We looked for a crystal among 13 crystals of three elements whose Debye temperature is 335 K, within 20 K, calculating one candidate at a time using r2SCAN+D3(BJ) in VASP.

Previous calculations already provide the mean nearest-neighbour distance for all candidates. They are collected in the table.

| candidate | mean nearest-neighbour distance (Å) |
|---|---|
| Al4PN3 (P-43m) | 1.983 |
| Al4Sb3P (P-43m) | 2.511 |
| Ga2AsP (P-4m2) | 2.383 |
| CdSnAs2 (R-3m) | 2.810 |
| PdTeSe (P3m1) | 2.610 |
| Al2SbAs (P-4m2) | 2.525 |
| InAlSb2 (P3m1) | 2.706 |
| In3Sb2P (Imm2) | 2.643 |
| Sr4Se3S (Pm-3m) | 3.093 |
| CdSnAs2 (P-4m2) | 2.624 |
| Cd2SeS (P-4m2) | 2.569 |
| InBN2 (P-4m2) | 1.779 |
| Mg4Te3Se (Pmm2) | 2.675 |

The choice is guided by earlier results for crystals of three elements. In these, crystals with a larger mean nearest-neighbour distance mostly have a lower Debye temperature. A first calculation for PdTeSe yields a Debye temperature of 191 K. That is too low, so a crystal with a smaller mean nearest-neighbour distance comes next: Ga2AsP, with a mean nearest-neighbour distance of 2.383 Å. It gives 396 K. The last two results, joined by a straight line, suggest a mean nearest-neighbour distance of about 2.451 Å. The nearest candidate still available is Al4Sb3P at 2.511 Å. It gives 337 K. This crystal is the one we were looking for, so the search stops here.